### Which pressure gives Cs2TeCl6 (Fm-3m) the minimum direct gap we want

We want the pressure at which Cs2TeCl6 (Fm-3m) has a minimum direct gap of 2.692 eV, give or take 0.010 eV. I used PBEsol in VASP 6.6.1 to find it. At the moment the only settings I can compute are 0, 1, 2 and 3 GPa.

Starting at 2 GPa, I got 2.634 eV. That is too low. One run doesn't show which way to go, so I made a second one at 0 GPa. It gives 2.786 eV. A linear estimate through the last two runs points to about 1.2 GPa. 1 GPa is the nearest setting available, and it gives 2.697 eV. This is close enough to 2.692 eV. The search ends after three runs.